**Selecting one of the crystals of space group P-6m2 by its bulk modulus**

We have 11 crystals of space group P-6m2. We want one whose bulk modulus is 65.18 GPa, give or take 6.00 GPa. The bulk modulus comes from LDA calculations in CP2K 2026.2, one crystal after another. Earlier calculations give the mean nearest-neighbour distance of each candidate:

```
candidate  mean nearest-neighbour distance (Å)
CdSiS2                                    2.34
ZrMoN2                                    2.17
TiMoS4                                    2.39
AlAg                                      2.75
YAlN2                                     2.14
AlB3P2N2                                  1.75
Fe3Ge2                                    2.32
In2SeS                                    2.57
Ca2PBr                                    2.83
Al2SeS                                    2.36
ScAlBi2O6                                 2.03
```

Earlier results for crystals of space group P-6m2 give a useful rule. A larger mean nearest-neighbour distance mostly comes with a lower bulk modulus. So the mean nearest-neighbour distance guides the choice. The search begins with AlB3P2N2, which gives 78.69 GPa. Above the target. Next candidate: YAlN2, with a larger mean nearest-neighbour distance of 2.14 Å. Result: 162.35 GPa. The result for YAlN2 moved away from the target. This goes against the rule of thumb. So mean nearest-neighbour distance is not all that counts. The search goes on. Since the result is too high, we choose a crystal with a larger mean nearest-neighbour distance. This is TiMoS4, at 2.39 Å. Its result is 63.73 GPa. So this is the crystal we were looking for.